The question is which share of As replaced by P gives Al2SbAs (Pmm2) a Debye temperature of 335 K, within a tolerance of 2 K. Each step is a calculation with PBEsol, carried out in VASP. Because runs can only be performed at 0, 33.3, 66.7 and 100 %, the question comes down to choosing among these settings.

A first calculation at 100 % yields 365 K. The search began at the edge of the range, where the result turned out too high. That narrowed the options to settings on one side only, and the following run, with 66.7 %, gives 349 K. A linear estimate from the last two runs points to roughly 38 %, so the next run uses the nearest available setting, 33.3 %, and yields 335 K. The result sits close enough to the target to count as a hit, and the search finishes after three runs.